Here is how I looked for the share of Ni replaced by Pd that brings the Young's modulus of Ni (fcc) to 101.2 GPa, within 7.0 GPa. All runs used PET-OMat-S in UPET 0.3.1. For the setting itself, the options are limited to 0, 25, 50, 75 and 100 %.

First I tried 75 % and got 145.8 GPa. Since the value was too high and a single run gives no direction, I tried 50 % next and got 175.0 GPa.

The step moved away from the target, so the next run was at 100 %, on the other side, giving 101.0 GPa. Since that falls inside the tolerance, no further runs were needed. In total it took three runs.